I now ask what biaxial strain in the (001) plane brings the in-plane stress of Ta5Ge3 (I4/mcm) to -2.147 GPa, allowing a tolerance of 0.400 GPa. To find out, I carried out a series of PBE calculations in VASP. The available data are limited to the settings -1, -0.5, +0.5 and +1 %.

The first run, at +1 %, gives 3.484 GPa.

The value so far is too high. Since more stretching needs more tensile stress, I move to -0.5 %, which gives -1.884 GPa. This meets the target of -2.147 GPa within the tolerance, which concludes the search.